I searched for the biaxial strain in the (001) plane that gave Zr5CN4 (C2/m) a volume per atom of 12.43 Å³ within 0.04 Å³, calculating each setting with PBEsol in VASP 6.6.1. Runs were possible at 0, +1, +2 and +3 % and at no other settings.

At 0 %, the first result was 12.01 Å³.

The result so far was too low, and stretching a crystal usually gives it more volume. That pointed to +1 % as the next setting, which gave 12.18 Å³.

The step was in the right direction but too small. Going further to +3 % gave 12.53 Å³.

A straight line through the last two runs reached the target at about +2.4 %. The nearest available setting was +2 %, which gave 12.35 Å³.

Neither +2 % nor +3 % gave a result within the tolerance, although these two neighbouring settings straddled 12.43 Å³. Interpolating linearly between them gave about +2.4 %. Of the two, +2 % came closest with 12.35 Å³.

Here are all the runs described above, in the order I ran them:

| strain (%) | volume per atom (Å³) |
|---|---|
| 0 | 12.01 |
| 1 | 12.18 |
| 3 | 12.53 |
| 2 | 12.35 |